Suppose we need BiIO (single layer) with a mean nearest-neighbour distance of 2.6946 Å, within 0.0010 Å. Which biaxial strain in its plane achieves this? Calculations with r2SCAN in VASP 6.6.1 will tell. Calculations are available only at the following settings: 0, +0.75, +1.5 and +2.25 %.

Starting at +1.5 %, the calculation yields 2.7112 Å.

So far the result is too high. We know that stretching a crystal usually moves its atoms apart. Following that, the next run uses 0 % and yields 2.6951 Å. We have reached the target of 2.6946 Å within the tolerance, so we stop.